**The uniaxial strain along z at which TiB2 (P6/mmm) attains a chosen pressure**

The aim here is to find the uniaxial strain along z at which TiB2 (P6/mmm) has a pressure of 6.5 GPa to within 0.5 GPa. We address this with PBEsol in the unnamed code. Runs are available at -3, -2.5, -2, -1.5, -1, -0.5, +0.5, +1, +1.5, +2, +2.5 and +3 % and at no other settings.

The first run, at +2.5 %, gives -5.4 GPa. The value so far is too low. Since stretching a crystal lowers the pressure in it, the next run moved to +2 %, which gave -4.4 GPa. A straight line through the last two runs reaches the target at about -3.45 %. The nearest available setting is -3 %, which gives 7.6 GPa. From a straight line through the last pair of results, the target should be reached near -2.54 %. The nearest setting available to us is -2.5 %, and it yields 6.2 GPa. This is within the tolerance of the target value, so the search ends here after four runs.

The runs are gathered below, in the same order in which they were performed.

| strain (%) | pressure (GPa) |
|---|---|
| 2.5 | -5.4 |
| 2 | -4.4 |
| -3 | 7.6 |
| -2.5 | 6.2 |